The task is to find, among 16 films that contain germanium, one whose ionisation energy is 8.240 eV, within 0.100 eV. I calculate candidates one by one with PBEsol in Quantum ESPRESSO. Earlier calculations give the band gap for each candidate, listed below.

| candidate | crystal structure | film | band gap (eV) |
|---|---|---|---|
| Si3GeSn2(100) | I-4m2 | 8.3 Å, H-capped | 0.827 |
| Al4GeO8(001) | C2/m | 15.1 Å | 2.076 |
| GeC(10-10) | wurtzite | 11.2 Å, H-capped | 2.505 |
| Ge4SnTe4Se(11-20) | R3m | 8.4 Å | 0.528 |
| CdGeO3(11-20) | R-3c | 5.3 Å | 1.276 |
| Sc2GeTe2Se2(100) | Imm2 | 5.6 Å | 0.531 |
| Ag2GeS3(010) | Cmc2_1 | 3.5 Å | 1.458 |
| Ge3Sn2Te3S2(010) | Cm | 8.3 Å | 0.708 |
| GeSnTe2(010) | Cm | 6.4 Å | 0.239 |
| Ca2ZrGeB2P2(100) | – | 8 Å, Zr at the surface | 0.256 |
| SiGe(010) | Imm2 | 19.4 Å, H-capped | 0.270 |
| Li2ZnGeO4(010) | C2/m | 7.3 Å | 2.290 |
| GeTe(11-20) | R3m | 4.2 Å | 0.380 |
| Si3Ge(100) | Fmm2 | 5.8 Å, H-capped | 1.581 |
| Ge2BiSbTe5(010) | Cm | 12.1 Å | 0.502 |
| GeO2(100) | P4_12_12 | 9.9 Å | 3.236 |

Among films that contain germanium, a larger band gap mostly goes with a higher ionisation energy, according to earlier results. That guides which candidate I try. I start with Ag2GeS3(010), which gives 5.345 eV. The value is too low. Next is GeO2(100), with a larger band gap of 3.236 eV, and it gives 8.276 eV. It falls within the tolerance, so this crystal is the one, found after two runs.